## Finding a crystal with a given minimum direct gap among crystals that contain germanium

The question here is which of 14 crystals that contain germanium has a minimum direct gap of 3.0 eV, to within 0.2 eV. We calculate the minimum direct gap for one candidate at a time with r2SCAN in VASP 6.6.1. Before these calculations, all structures had been relaxed using PBE.

The following table lists the candidates together with their mean atomic mass, known beforehand.

```
candidate  structure  mean atomic mass (u)
HfGe3O8         Immm                 43.70
SiGe        wurtzite                 50.36
SiGeO4         P-3m1                 27.45
Hf3Ge3N8          R3                 61.82
GeO2              Cc                 34.88
Y2SiGeO7          Pm                 35.50
Si2Ge3Sn       I-4m2                 65.46
ZrGeO4       P-42_1m                 37.98
Si3Ge           C2/m                 39.22
ZrSi2GeO8       P2/m                 29.00
Si8GeSn          R3m                 41.60
SrMoGeO6        P312                 39.13
GeSiO3          Amm2                 29.74
Si5Ge3           R3m                 44.79
```

Earlier results for crystals that contain germanium show that those with a higher mean atomic mass mostly have a smaller minimum direct gap, which guides the choice. The first candidate is Y2SiGeO7, and its minimum direct gap comes out as 4.8 eV. Too high, then, so we look for a higher mean atomic mass and pick SiGe (50.36 u). The result is 0.7 eV. The last two results, taken on a straight line, reach the target at a mean atomic mass of approximately 42.02 u. The candidate closest to this value is Si8GeSn (41.60 u), for which the result is 0.6 eV. For Si8GeSn, the result moves away from the target, which the rule of thumb did not lead us to expect. Other factors besides the mean atomic mass must play a part, so the search goes on. Since the value is too low, a crystal with a lower mean atomic mass comes next. That is ZrGeO4, at 37.98 u, and it yields 2.9 eV. This is the crystal we were looking for, so the search ends here.